This search goes through 9 crystals with the Heusler structure to find one with a minimum optical phonon frequency of 132 cm⁻¹ within 3 cm⁻¹. The calculations use PBEsol in the unnamed code, one crystal at a time. Previous calculations have established the mean nearest-neighbour distance of each candidate. These values are collected here.

| candidate | mean nearest-neighbour distance (Å) |
|---|---|
| NiCu2Pb | 2.6441 |
| Al2NiCu | 2.5136 |
| Ac2ZnPb | 3.4521 |
| Ti2CuMo | 2.6630 |
| AlCuRu2 | 2.5555 |
| LiIn2Sn | 3.1533 |
| In2CoCu | 2.7101 |
| Al2CoCu | 2.4999 |
| Ta2HgMo | 2.8291 |

Since earlier results for crystals with the Heusler structure show that a larger mean nearest-neighbour distance mostly goes with a lower minimum optical phonon frequency, the mean nearest-neighbour distance serves as a guide in this search.

The first candidate is AlCuRu2, and its minimum optical phonon frequency comes out as 155 cm⁻¹. The result lies above the target. We therefore move to a larger mean nearest-neighbour distance and calculate In2CoCu (2.7101 Å), which yields 107 cm⁻¹. Following a straight line through the last two results, the target should lie near a mean nearest-neighbour distance of 2.6296 Å. The closest remaining candidate, NiCu2Pb at 2.6441 Å, gives 113 cm⁻¹. The search was stopped after three runs. Its rule, together with the values obtained, points to a mean nearest-neighbour distance somewhere between 2.5555 Å and 2.6441 Å, and no untried candidate lies there. The closest result was the one for NiCu2Pb, which gave 113 cm⁻¹.